Calculations with PBE in VASP 6.6.1 were used to find which of 16 crystals of space group Cmmm has an effective electron mass of 0.71 mₑ, within 0.02 mₑ. We calculated one candidate at a time. The following table reports, for each candidate, the band gap obtained in earlier calculations.

```
candidate      band gap (eV)
GaHgO2                   0.3
Ba2SrHf2TiO9             2.5
BiSbO4                   0.8
Ba4SnPbO8                1.6
YSc2In2N5                0.5
ZrSiO4                   1.4
HfSi3O8                  3.4
NaLiNb2O6                1.7
Sc5InN6                  0.4
Ba2SrTi3O9               1.8
Na2YTe2F                 0.9
GeTeO4                   0.5
BaSr2Ti3O9               1.8
Sc3InN4                  0.8
Cs2CdPbBr3Cl3            1.7
Cs3RbCl4                 4.9
```

Among crystals of space group Cmmm, a larger band gap mostly goes with a larger effective electron mass, according to earlier results. We use this to guide the search.

We started with Na2YTe2F, which gave 0.36 mₑ. To raise the result, the next candidate needed a larger band gap. HfSi3O8, with 3.4 eV, gave 0.71 mₑ. It is therefore the crystal that was looked for. The search required two runs.